The question is at which share of In replaced by Ga the Poisson's ratio of InN (wurtzite) comes to 0.269 to within 0.004. It is answered by calculations with PBEsol in VASP. The available settings are limited to 0, 25, 50, 75 and 100 %, and each run uses one of these.

Run 1, at 50 %, gives 0.295. This is too high. As the direction is not yet known, a second run is made at 100 %, giving 0.260. Between 50 % and 100 % the result passes the target. The intermediate setting 75 % gives 0.280. The search ends without a match. Settings 75 % and 100 % are adjacent, and their results bracket the target of 0.269, yet both fall outside the tolerance. The closest is 100 %, giving 0.260. Linear interpolation between them places the target at about 89 %.